Selecting among crystals of three elements by band gap

Among 12 crystals of three elements, one is to be found whose band gap equals 3.370 eV within a tolerance of 0.200 eV. The candidates are calculated one after another, with HSE06 in VASP 6.6.1. All structures used here had been relaxed beforehand, with PBEsol.

Below, each candidate is listed together with its known mean atomic mass.

| candidate | structure | mean atomic mass (u) |
|---|---|---|
| NaScO2 | R-3m | 25 |
| BaCa2As2 | Cmc2_1 | 73 |
| TaVSe5 | P-1 | 90 |
| Pb5TeS4 | I-4m2 | 129 |
| ZrHfO4 | I4_1md | 56 |
| TiMnF6 | R-3 | 27 |
| GaAuSe2 | P3m1 | 106 |
| CdHg2S3 | Cm | 102 |
| YNiBi | half-Heusler | 119 |
| Ge2TeS | Cm | 76 |
| SiGe5N8 | R-3m | 36 |
| AlBiS3 | R3c | 66 |

Earlier results for crystals of three elements show that those with a higher mean atomic mass mostly have a smaller band gap. This is used to guide the choice of the next candidate.

For AlBiS3, taken first, the band gap comes out as 2.067 eV. As the result is too low, SiGe5N8 is taken next, its mean atomic mass of 36 u being lower. The calculation gives 3.467 eV. Since the target of 3.370 eV is met within the tolerance, this crystal is taken as the answer.